**Adjusting the strain along [0001] under uniaxial stress to reach a required mean nearest-neighbour distance of RbC8 (P6/mmm)**

For RbC8 (P6/mmm), the strain along [0001] under uniaxial stress is sought at which the mean nearest-neighbour distance comes to 1.612 Å (within 0.001 Å). Calculations with LDA in VASP 6.6.1 were used for this. Only a fixed set of settings can be used for the runs, namely -2, -1, 0, +1 and +2 %.

At -1 %, a value of 1.608 Å is obtained. The value so far is too low. Since stretching a crystal usually moves its atoms apart, the next run uses 0 %, which gives 1.610 Å.

From a straight line through the two most recent results, the target should be met near +1.0 %. The run was made at +1 %, the nearest possible setting, giving 1.613 Å. With this, the tolerance is satisfied and the search was stopped.

A summary of all runs, in the order of execution, is given here.

```
strain (%),mean nearest-neighbour distance (Å)
-1,1.608
0,1.610
1,1.613
```